This section finds the biaxial strain in the (010) plane at which the maximum zone-centre phonon frequency without LO shift of ZnCd2Te3 (Imm2) comes to 181.2 cm⁻¹, within 0.4 cm⁻¹, using calculations with PET-MAD-S 1.6 in UPET 0.3.1. Calculations are available only at -3, -2, -1 and 0 %.

A first run at 0 % yields 173.0 cm⁻¹. At the first setting, which lies at the edge of the range, the value was too low. The search continues on the only side left, with -1 %, and the result is 175.5 cm⁻¹.

On a straight line through the last two runs, the target falls at roughly -3.3 %. The next run is therefore at -3 %, which gives 181.3 cm⁻¹. That is close enough to the target of 181.2 cm⁻¹, and the search stops here.

Each of the runs described so far appears in the table below, in the order in which it was carried out.

```
strain (%),"max. phonon at Γ, no LO shift (cm⁻¹)"
0,173.0
-1,175.5
-3,181.3
```